# Dependence of the band gap of CdS (zinc blende) on pressure

Target: a band gap of 1.30 eV for CdS (zinc blende), to within 0.03 eV. Variable: pressure. Calculations: PBEsol, the unnamed code. Calculations are available only at -2, -1, 0, 0.9, 2.1, 4.5, 9, 15, 22.5 and 30 GPa.

The search begins at 22.5 GPa with a result of 1.40 eV. Too high, and with a single point the direction is undetermined. A second run at 2.1 GPa yields 1.08 eV.

The straight line through the previous two results meets the target at roughly 16.13 GPa, so the next run is at 15 GPa, the closest setting available. It gives 1.32 eV. This satisfies the tolerance for the target value 1.30 eV, and the search ends after three runs.